We have 12 films with (010) faces and want the one whose ionisation energy is 4.313 eV, give or take 0.100 eV. Using PBE in VASP, we compute the ionisation energy candidate by candidate.

From earlier calculations we already know the band gap of each candidate:

| candidate | crystal structure | film | band gap (eV) |
|---|---|---|---|
| GaCuSeS(010) | Cc | 7.8 Å | 1.16 |
| Ge2BiSbTe5(010) | Cm | 6.2 Å | 0.86 |
| Ti2N2O(010) | Cmc2_1 | 6.1 Å | 2.05 |
| Na2MnCl4(010) | Pbam | 12.0 Å | 2.13 |
| Zn2CdSe3(010) | Imm2 | 12.5 Å | 1.36 |
| Si2GeSn3(010) | Imm2 | 8.6 Å, H-capped | 0.19 |
| ScAlIn2N4(010) | Cm | 6.9 Å | 1.23 |
| YSc3Ga2In3N9(010) | – | 7 Å, Ga at the surface | 0.38 |
| AlGaTlP3(010) | Imm2 | 4.0 Å | 1.37 |
| ZrTiO4(010) | Pc | 5.0 Å | 3.21 |
| P2Te3(010) | Pnma | 3.8 Å | 1.23 |
| TiSiO4(010) | Cmmm | 9.6 Å | 0.58 |

We can use a trend from earlier results. For films with (010) faces, the ionisation energy is mostly higher where the band gap is larger.

First up is P2Te3(010), with an ionisation energy of 5.001 eV. Since the result is above the target, we pick TiSiO4(010), with a smaller band gap of 0.58 eV. Result: 7.350 eV. The result for TiSiO4(010) moved away from the target, against the rule of thumb, so the band gap is not all that counts. We carry on with the search. Since the result is above the target, we pick Si2GeSn3(010), with a smaller band gap of 0.19 eV. Result: 4.258 eV. That is within the tolerance, so the search is over.